The task is to find the strain along [001] under uniaxial stress at which W2Mo3 (C2/m) has a volume per atom of 15.87 Å³, within 0.01 Å³. The calculations are carried out with r2SCAN in VASP. Calculations can only be run at the following settings: -1, 0, +1 and +2 %.

The first run, at 0 %, gives 15.81 Å³.

At this stage the value is too low. We know that stretching a crystal usually gives it more volume, so we move to +1 % and obtain 15.87 Å³. As this falls within the tolerance, we stop the search, having made two runs in total.